We searched among 10 sheets that contain selenium for one with an electron affinity of 3.8 eV, within 0.1 eV, calculating the electron affinity with r2SCAN+rVV10 in VASP for one candidate at a time. The structures entering the calculations were taken from an earlier relaxation with PBE+D3(BJ).

The table below lists the band gap of each candidate, as known from earlier calculations.

| candidate | form | band gap (eV) |
|---|---|---|
| MoSe2 | parallel, Se over Se | 1.51 |
| BiSb3Te2Se4 | 2 layers | 0.68 |
| Bi5SbTe8Se | 2 layers | 0.61 |
| ZrHf3Se8 | single layer | 0.77 |
| Sb2TeSe2 | single layer | 1.08 |
| WSe2 | parallel, Se over Se | 1.56 |
| Hf2TeSe3 | 2 layers | 0.15 |
| In2TeSe | 2 layers | 1.16 |
| ZrSe3 | single layer | 0.49 |
| PtSe2 | 2 layers | 0.36 |

Earlier results for sheets that contain selenium link a larger band gap to a smaller electron affinity in most cases, and this tendency served as a guide in choosing among them. The first candidate, ZrHf3Se8, gives an electron affinity of 5.1 eV. This is above the target, so we turned to a crystal with a larger band gap, namely WSe2 (1.56 eV), which gives 3.7 eV. Its value matches the target of 3.8 eV within the tolerance, so this is the crystal that was sought.